Target for CoCu (WC type): a density of 9.49 g/cm³, within 0.01 g/cm³. I change the strain along [11-20] under uniaxial stress and calculate each setting with LDA in CP2K. I can only run the calculations at -1, 0, +1 and +2 %.

At 0 % the result is 9.53 g/cm³. The current value is too high, and stretching a crystal usually lowers its density. That points me to +2 %, which came out at 9.47 g/cm³. By a straight line through the last two results, the target lies at about +1.3 %. I ran the nearest setting, +1 %, and got 9.50 g/cm³. This is within tolerance, so the search ends after three runs.